Which of 8 crystals of the CsCl type has a density of 2.77 g/cm³, within 0.20 g/cm³? We calculated the density for one candidate at a time with LDA in GPAW. For all candidates the mean atomic mass is already available:

```
candidate  mean atomic mass (u)
LiPd                         57
CsI                         130
AlRu                         64
PbTe                        167
BAs                          43
LiF                          13
TaRu                        141
AlO                          21
```

Among earlier results for crystals of the CsCl type, those with a higher mean atomic mass mostly have a higher density, which guides the choice here.

1. First up is CsI: its density comes out at 5.02 g/cm³.
2. Too high. A lower mean atomic mass should help, so AlRu (64 u) comes next, giving 8.23 g/cm³.
3. AlRu does not follow the rule of thumb: its result lies further from the target, so the mean atomic mass alone is not enough. We continued. To bring the value down, the next candidate is LiF, with a lower mean atomic mass of 13 u. It gives 2.88 g/cm³.

That identifies the crystal sought, and no further candidates are needed.